Which share of Si replaced by Ge gives Co3NiSi8 (Cmmm) a lattice parameter c of 3.7878 Å, allowing 0.0010 Å? The answer comes from calculations with SevenNet-l3i5, run in SevenNet. Runs can only be done at 0, 3.12, 6.25 and 12.5 %. Nothing in between is available.

The search begins at 6.25 %, with a result of 3.8005 Å. The first value lies above the target. Which way to move is not yet known, so a second run follows at 12.5 %, with 3.8091 Å. Wrong direction: the next setting is 3.12 %, on the opposite side, and it yields 3.7941 Å. The target is still ahead in the same direction. At 0 %, the result is 3.7879 Å. The search ends at 0 %, where the value of 3.7879 Å meets the target of 3.7878 Å.